## Screening crystals of space group I4_1/amd for a given minimum direct gap

We search 8 crystals of space group I4_1/amd for a minimum direct gap of 5.5 eV, within 0.1 eV, calculating one candidate at a time with DD-r2SCANH in the unnamed code. Before these calculations, the crystal structures had been relaxed with r2SCAN. The candidates and their known mean atomic masses are as follows.

```
candidate  mean atomic mass (u)
HfCdN2                     79.7
ZrO2                       41.1
MgHfN2                     57.7
LaVO4                      42.3
BiVO4                      54.0
ScVO4                      26.6
LuVO4                      48.3
YVO4                       34.0
```

Within crystals of space group I4_1/amd, earlier results link a higher mean atomic mass to a smaller minimum direct gap in most cases. This points the search to the next candidate. Starting with BiVO4, we obtain a minimum direct gap of 4.2 eV. The last value is too low. A lower mean atomic mass points to ZrO2, at 41.1 u, which gives 6.9 eV. A straight line through the last two results puts the target at a mean atomic mass of about 47.8 u. Of the remaining candidates, LuVO4 comes nearest, with 48.3 u, and it gives 5.5 eV. That settles the search: this crystal is the one wanted.